A target shear modulus among crystals of space group C222

The aim is to find, among 10 crystals of space group C222, one with a shear modulus of 16.01 GPa, to within 0.60 GPa. The shear modulus is calculated with Stillinger-Weber in LAMMPS 22 Jul 2025, one candidate at a time. The mean nearest-neighbour distance of each candidate, from earlier calculations, is listed below.

```
candidate     mean nearest-neighbour distance (Å)
Zn3Te2S                                    2.4737
ZnCd3HgTe4Se                               2.6849
Zn5Te2SeS2                                 2.4677
Hg6Te4SeS                                  2.6844
Cd6TeSeS4                                  2.5680
Hg5TeSe2S2                                 2.6073
CdHg2S3                                    2.5307
Zn6Te4SeS                                  2.5220
Zn3Te2Se                                   2.5338
CdHg2Te3                                   2.7987
```

Earlier results for crystals of space group C222 show that those with a larger mean nearest-neighbour distance mostly have a lower shear modulus, which guides the choice.

1. A first calculation, for Hg5TeSe2S2, gives 19.31 GPa.
2. That is too high. The next candidate has a larger mean nearest-neighbour distance: Hg6Te4SeS (2.6844 Å), which gives 15.95 GPa.

That matches the target of 16.01 GPa within the tolerance, so this is the crystal looked for, found after two runs.